# Screening crystals with the rock-salt structure for a given volume per atom

Here 10 crystals with the rock-salt structure are screened for a volume per atom of 23.7 Å³, within 0.7 Å³. The volume per atom of each candidate is computed separately with MACE-MPA-0 in MACE. Each candidate's mean atomic mass is already available. The values are given below.

```
candidate,mean atomic mass (u)
TiC,29.94
SnTe,123.16
VH,25.98
MnTe,91.27
EuSe,115.47
GeC,42.32
GeSe,75.80
EuS,92.01
SnAs,96.82
EuO,83.98
```

For crystals with the rock-salt structure, earlier results link mean atomic mass and volume per atom. Those with a higher mean atomic mass mostly have a larger volume per atom. This relation guides the choice.

The first calculation is for EuO. It yields a volume per atom of 16.4 Å³.

Being below the target, this calls for a candidate with a higher mean atomic mass. EuSe, at 115.47 u, gives 28.7 Å³.

Line through the last two results: mean atomic mass ≈ 102.67 u. Nearest candidate left is SnAs at 96.82 u. It gives 23.9 Å³.

This value is within the tolerance. The search thus ends after three runs with this crystal.